At which biaxial strain in the (001) plane does AlAs (zinc blende) have a band gap of 1.25 eV, within 0.01 eV? We answer this question with PBEsol calculations in Quantum ESPRESSO. The calculations are possible at 0, +0.75, +1.5 and +2.25 % and at no other setting.

We begin with a run at 0 %, which gives 1.33 eV. I start at one end of the range, and the result is too high. This leaves settings on one side only. With +1.5 %, the value becomes 1.17 eV. The last two runs suggest, by a straight line, that the target lies at about +0.75 %. We therefore run at +0.75 %, the closest available choice, and get 1.25 eV. The search stops here, with three runs in total, because this value matches 1.25 eV closely enough.